Target lattice parameter a of RbCl (rock salt): search over the pressure

The pressure is varied until the lattice parameter a of RbCl (rock salt) lies within 0.02 Å of 6.41 Å. The lattice parameter a is obtained with SCAN in VASP. Only the settings 0, 0.5, 1 and 2 GPa are available for calculation.

Starting at 2 GPa, the result is 6.38 Å.

The search has so far given a value that is too low. We used the fact that pressure usually shortens the lattice parameters to choose the next setting. That setting is 0.5 GPa. The result is 6.52 Å.

The target is bracketed by the runs at 0.5 GPa and 2 GPa. The run at 1 GPa yields 6.47 Å.

Between 1 GPa and 2 GPa there is no further setting to try. The results for these two settings enclose the target of 6.41 Å. Neither is close enough to it. The best available choice is 2 GPa, which gives 6.38 Å. A linear estimate puts the target at about 1.67 GPa.